Problem: find the biaxial strain in the (0001) plane for which the minimum direct gap of GaInP2 (P3m1) is 0.605 eV, within 0.010 eV. Method: calculations with LDA, carried out in FLEUR. These calculations use structures that had already been relaxed with PBEsol. Calculations can only be carried out at the following settings: -2.4, -1.2, 0, +1.2 and +2.4 %.

Starting at -1.2 %, we obtain 0.566 eV. The first result falls short of the target. A second point is needed to see the direction, so we calculate at 0 % and get 0.495 eV. From a straight line through the two latest points, the target should be near -1.9 %. At -2.4 %, the nearest possible setting, we get 0.606 eV. That result is close enough to 0.605 eV, and the search stops after three runs.